Which of 12 crystals that contain oxygen has a transverse speed of sound of 2.53 km/s, within 0.10 km/s? The transverse speed of sound is calculated for one candidate at a time with N12 in VASP 6.6.1.

The table lists the volume per atom of each candidate as obtained in earlier calculations.

```
candidate         structure  volume per atom (Å³)
BaSiO3     cubic perovskite                10.617
SrO                P6_3/mmc                19.882
BaTiO3     cubic perovskite                12.466
BaGeO3     cubic perovskite                11.848
Rb2KNb3O9              P3m1                13.235
BaSrTi2O6               R3m                12.265
BaO               rock salt                20.799
SrO             zinc blende                21.304
MgSiO3                  R3c                 8.176
PbO               rock salt                17.532
MgTiO3                  R3c                 9.981
Mg2ZnCdO4              R-3m                10.150
```

The choice is guided by earlier results for crystals that contain oxygen, in which the transverse speed of sound is mostly lower where the volume per atom is larger. Starting with SrO (zinc blende), the result is 2.00 km/s. Since the value is too low, SrO (P6_3/mmc) follows, with its smaller volume per atom of 19.882 Å³. The result is 2.54 km/s. It is thus the crystal sought, found after two runs.